We calculate the maximum gap near the Fermi level of 9 arsenic-doped crystals one after another, with PBE in the unnamed code, until one lands within 0.05 eV of 0.53 eV.

The change in volume per atom of each candidate is known from earlier calculations and appears below.

```
candidate	crystal structure	defect	change in volume (%)
Pb4TeSeS2	R3m	As-doped, cell of 32 atoms	-0.85
Sb4Te4SeS	P1	As-doped, cell of 30 atoms	-3.45
SnSe2	I-42d	As-doped, cell of 30 atoms	-1.74
LaGd3O6	Pm	As-doped, cell of 30 atoms	6.27
ScGa2N3	P6_3mc	As-doped, cell of 48 atoms	2.85
TaNO	P2_1/c	As-doped, cell of 24 atoms	3.88
ZnAlInSe4	I-4	As-doped, cell of 35 atoms	-0.20
Ga5InP6	Cm	As-doped, cell of 24 atoms	1.02
SiO2	P1	As-doped, cell of 24 atoms	2.32
```

The choice follows a trend seen in earlier results for arsenic-doped crystals. Those with a larger change in volume per atom mostly have a larger maximum gap near the Fermi level.

For As-doped ScGa2N3, the first candidate, the calculation gives 0.79 eV.

The value is too high. Next comes As-doped SiO2, with a smaller change in volume per atom of 2.32 %, and it gives 2.45 eV.

Against the rule of thumb, As-doped SiO2 lands further from the target. The change in volume per atom is clearly not the only factor. Since the value is too high, we choose As-doped Sb4Te4SeS, whose change in volume per atom is smaller at −3.45 %. Its result is 0.25 eV.

A straight line through the last two results puts the target at a change in volume per atom of about −2.72 %. Of the remaining candidates, As-doped SnSe2 comes closest (−1.74 %) and gives 0.55 eV.

This is the crystal sought. The search takes four runs in all.